Which of 12 crystals that contain aluminium has a band gap of 1.100 eV, within 0.100 eV? To answer this, the band gap of one candidate after another is calculated with PBE in SIESTA 5.4.2. The geometries of the crystals come from an earlier relaxation with PBEsol. For all candidates, the mean atomic mass is known in advance, as shown below.

```
candidate          mean atomic mass (u)
AlInCdO4 (R3m)                     45.5
Al2CoRh (P4/mmm)                   54.0
AlIn3O6 (Cm)                       46.7
Al2Ir (P4/mmm)                     82.1
Ti2AlC (P6_3/mmc)                  33.7
AlB2N3 (P3m1)                      15.1
Al4As3P (Amm2)                     45.5
ScAl2GaO6 (R3)                     26.5
TiAlNiAg (P4mm)                    60.4
La2AlBiO6 (Fm-3m)                  61.0
TiAl2W3C2 (P-6m2)                  84.7
Al4Sb3P (P-43m)                    63.0
```

Previous work on crystals that contain aluminium indicates that a higher mean atomic mass usually accompanies a smaller band gap. This relation helps decide which candidate to try next. We begin with Al4As3P, for which the calculation gives 1.317 eV. As the result exceeds the target, we turn to a crystal with a higher mean atomic mass, namely AlIn3O6 (46.7 u), which yields 1.186 eV. This crystal meets the requirement, and the search is complete after two runs.